The aim is to find the shear strain between [100] and [001] that brings the phonon-limited resistivity at 300 K of RuO2 (rutile) to 33.1 μΩ cm within 0.1 μΩ cm. We calculate this with r2SCAN in the unnamed code. We compute this quantity only at 0, +1.12, +2.25 and +3.38 %.

We start at 0 % and obtain 32.0 μΩ cm. The search starts at one end of the range, where the value turns out too low. The remaining settings all lie on one side, and the run with +1.12 % returns 32.1 μΩ cm.

Moving further, to +2.25 %, gives 32.5 μΩ cm, as the previous step went the right way but stopped short of the target. Drawing a straight line through the two latest results places the target at about +3.9 %. At the nearest setting, +3.38 %, we find 33.1 μΩ cm. The result meets the tolerance, and no further runs are needed.